Which pressure gives HfN (rock salt) the wanted maximum zone-centre phonon frequency without LO shift

Using ABINIT 10.8.3 with PBEsol, we vary the pressure for HfN (rock salt) until its maximum zone-centre phonon frequency without LO shift comes to 508.57 cm⁻¹, within 1.00 cm⁻¹. We can run the calculation at 0, 1.5, 3 and 6 GPa, but not at any other setting.

The first run, at 0 GPa, gives 503.61 cm⁻¹.

Run one was made at the edge of the available settings. Its value was too low, which leaves settings on one side only. Setting 3 GPa comes next and gives 513.70 cm⁻¹.

The straight line through the last two results meets the target at roughly 1.5 GPa. Running at the nearest setting, 1.5 GPa, gives 508.70 cm⁻¹.

The result is close enough to 508.57 cm⁻¹, and no further runs are needed.